Locating a wanted density among crystals that contain sodium

For 14 crystals that contain sodium I look for a density of 4.108 g/cm³, allowing 0.200 g/cm³. The density is calculated in SIESTA 5.4.2 with WC, one candidate after another.

The mean atomic mass of each candidate is already known and is listed below.

\begin{tabular}{lrr}
\hline
candidate & structure & mean atomic mass (u) \\
\hline
KNaGa2O4 & P1 & 33.2 \\
NaLi7 & Im-3m & 8.9 \\
KNaGa2O4 & C2/m & 33.2 \\
NaAgCl2 & P4/mmm & 50.4 \\
NaLiS2 & P3m1 & 23.5 \\
NaH & rock salt & 12.0 \\
Na2LiF3 & P-3m1 & 18.3 \\
NaLaO2 & R-3m & 48.5 \\
NaZr2BiO6 & P4/mmm & 51.0 \\
NaLiTa2O6 & R3 & 48.8 \\
KNaCl2 & P4/mmm & 33.2 \\
NaLaGe2O6 & I-42m & 40.3 \\
KNaNb2O6 & R3 & 34.4 \\
NaAuBr2 & R-3m & 94.9 \\
\hline
\end{tabular}

Among crystals that contain sodium, a higher mean atomic mass has mostly gone with a higher density in earlier results. I let this guide which candidate to try.

1. A first calculation, for KNaCl2, gives a density of 2.061 g/cm³.
2. The value falls short of the target. Next comes NaAgCl2, with a higher mean atomic mass of 50.4 u, and it gives 4.033 g/cm³.

This crystal meets the target of 4.108 g/cm³, so the search ends here.